The question here is at which biaxial strain in the (0001) plane the mean nearest-neighbour distance of CuCl (wurtzite) reaches 2.325 Å, within 0.002 Å. Calculations with PBE in VASP are used to answer it. The available settings are limited to -1, -0.5, 0, +0.5 and +1 %, and no runs are possible between or beyond them.

Starting at 0 %, the calculation gives 2.332 Å. With the result too high, the choice of the next setting follows from the fact that stretching a crystal usually moves its atoms apart. Running −0.5 % gives 2.324 Å.

This meets the tolerance, and no further runs are needed. Interpolation between the runs puts the exact value of 2.325 Å at about −0.437 %.